We search 11 crystals of three elements for a Young's modulus of 21.00 GPa, within 5.00 GPa. Each candidate needs its own calculation. These use SevenNet-0 in SevenNet.

Earlier calculations give the mean nearest-neighbour distance of every candidate. These values are listed below.

| candidate | structure | mean nearest-neighbour distance (Å) |
|---|---|---|
| MgHgBi | half-Heusler | 3.040 |
| Ca6ZrO8 | Fm-3m | 2.284 |
| CoNi2Pd | P-6m2 | 2.481 |
| Mg3HgO4 | P2/m | 2.175 |
| LaNbSe4 | C2/c | 2.580 |
| LuTaS4 | P-4m2 | 2.618 |
| ScTiCo4 | F-43m | 2.519 |
| AlAuSe2 | R3m | 2.484 |
| Rh2SiGe | P2_1/c | 2.451 |
| RbZnF3 | cubic perovskite | 2.268 |
| NiPd2Sb4 | Cm | 2.656 |

Among crystals of three elements, a larger mean nearest-neighbour distance mostly goes with a lower Young's modulus. This is known from earlier results. It guides the choice of candidates.

MgHgBi is calculated first. Its Young's modulus is 9.58 GPa. The last result is too low. We therefore try NiPd2Sb4, whose mean nearest-neighbour distance of 2.656 Å is smaller. This gives 19.61 GPa. With 19.61 GPa, NiPd2Sb4 hits the target. The search ends after two runs.